A crystal with a Fermi velocity of 11.39 ×10⁵ m/s (tolerance 0.40 ×10⁵ m/s) is sought among 9 crystals of space group P4/mmm that contain fluorine. Each candidate is calculated in turn, using PBE in Quantum ESPRESSO. Known mean atomic masses of the candidates:

```
candidate,mean atomic mass (u)
CuSnPF,58.06
CuPbPF,80.18
NiSnPF,56.84
CuAgF2,52.35
LiCuF2,27.12
VClF2,31.10
CuGePF,46.54
KCuF2,35.16
NaCuF2,31.13
```

The selection was guided by earlier results for crystals of space group P4/mmm that contain fluorine, according to which those with a higher mean atomic mass mostly have a higher Fermi velocity.

LiCuF2 is calculated first: 2.03 ×10⁵ m/s. To raise the value, CuSnPF is calculated (mean atomic mass 58.06 u, higher): 11.66 ×10⁵ m/s. With this result the search ends, since this crystal is the one being looked for.